We searched for the thickness of a film with (10-10) faces that brought the ionisation energy of AlAs (wurtzite) to 5.51 eV, within 0.01 eV, using LDA calculations in GPAW 26.7.0. Calculations were possible only at 3.4, 6.9, 10.3 and 13.8 Å, so the search was restricted to these settings.

A first run was made at 3.4 Å. It gave 5.81 eV.

The opening run sat at one end of the range of settings, and its result was too high. That left settings on one side only, and the run at 10.3 Å that followed gave 5.53 eV.

The last step went the right way but not far enough, so the next run was made further on, at 13.8 Å. It gave 5.51 eV.

This met the requirement, and no further runs were made.